Finding a match for a specified minimum direct gap among crystals of space group Pmm2

We searched among 9 crystals of space group Pmm2 for one with a minimum direct gap of 0.540 eV, within 0.070 eV, calculating the minimum direct gap with PBEsol in CP2K for one candidate at a time. The candidates and their volume per atom, taken from earlier calculations, are summarised in the following table.

```
candidate    volume per atom (Å³)
BaSn2PbO6                    14.4
CsScTeSe                     42.8
ZrHf2SiO8                    10.4
AuSn2PO6                     14.0
Hf2PdPtSiGe                  18.6
TiWO5                        13.0
Ca2TiSnO6                    12.8
ZrHfSe2O2                    19.6
ZrHf2SnO8                    11.2
```

For crystals of space group Pmm2, a larger volume per atom has mostly been found alongside a smaller minimum direct gap in earlier results, which informed the order in which candidates were examined.

We began with ZrHf2SnO8, for which the calculation yields 2.368 eV. As the value lies above the target, the search continued with ZrHfSe2O2, which has a larger volume per atom of 19.6 Å³ and gives 0.534 eV. The crystal thus meets the target of 0.540 eV within the tolerance and is the one the search was aimed at.